## Search over biaxial strain in the (110) plane for a target density of ZrO2 (P4_2/nmc)

The target was a density of 6.222 g/cm³, within 0.010 g/cm³, for ZrO2 (P4_2/nmc), to be reached by choosing the biaxial strain in the (110) plane. The calculations were done with PET-OMAD-S in UPET. The calculations could be set up only at the following settings: -0.75, 0, +0.75 and +1.5 %.

The search began at 0 %, which gave 6.155 g/cm³. At this point the result was too low. It is known that stretching a crystal usually lowers its density, so the search moved to -0.75 %. This gave 6.228 g/cm³. This met the target within the tolerance. In all, two runs were made.